The objective is a band gap of 2.110 eV for KTaO3 (cubic perovskite), to within 0.007 eV, by adjusting the shear strain between [001] and [110]. Each run is a PBEsol calculation in FLEUR. All crystal structures had been relaxed with r2SCAN before the present calculations were made. Calculations are available only at the following settings: 0, +1.8, +3.6 and +5.4 %.

A first calculation at 0 % yields 2.132 eV.

With the first run at the limit of the range giving too high a value, the remaining settings all lie on one side of it. Of these, +1.8 % is taken next. The result is 2.096 eV. No setting is found. The target of 2.110 eV falls between the results of 0 % and +1.8 %, which are adjacent settings, and neither is within the tolerance. The result for +1.8 %, 2.096 eV, is the closer of the two. Linear interpolation gives about +1.1 % as the setting that would meet the target.